Among 10 crystals that contain sulfur, the one with a band gap of 0.5 eV, within 0.1 eV, was sought. The band gap was calculated for one candidate at a time at the PBEsol+SOC level with GPAW 26.7.0. The structures used here were obtained from a preceding relaxation with PBE. The following table gives the known mean atomic mass for each candidate.

| candidate | structure | mean atomic mass (u) |
|---|---|---|
| Cd2SeS | Pmn2_1 | 84.0 |
| Al2SeS | Pmn2_1 | 41.2 |
| ZnCdSeS | Pmm2 | 72.2 |
| Cu2SeS | P3m1 | 59.5 |
| In2SeS | Pmn2_1 | 85.2 |
| Mg2SeS | Pmn2_1 | 39.9 |
| Zn2SeS | Pmn2_1 | 60.4 |
| SO3 | R-3c | 20.0 |
| MgZnSeS | Pmm2 | 50.2 |
| InS | rock salt | 73.4 |

For crystals that contain sulfur, earlier results indicate that the band gap is mostly smaller when the mean atomic mass is higher. This relation was applied in selecting the candidates. Initially, MgZnSeS was calculated, and its band gap was found to be 1.8 eV. Since the value exceeded the target, Cd2SeS, with a higher mean atomic mass of 84.0 u, was calculated next, yielding 0.5 eV. Agreement within the tolerance was thereby obtained, and the search among the crystals was ended after two runs.